The aim is to find the biaxial strain in the (0001) plane at which the mean nearest-neighbour distance of LaFe3Sn2 (P6/mmm) reaches 2.760 Å, within 0.001 Å. This is determined from MACE-MPA-0 calculations in MACE. Only the following settings can be computed: -0.8, 0, +0.8 and +1.6 %.

A first run at 0 % yields 2.764 Å. So far the result is too high. It is known that stretching a crystal usually moves its atoms apart. This points to −0.8 % as the next setting, and it gives 2.760 Å. With this result the target of 2.760 Å is met within the tolerance, after two runs in total.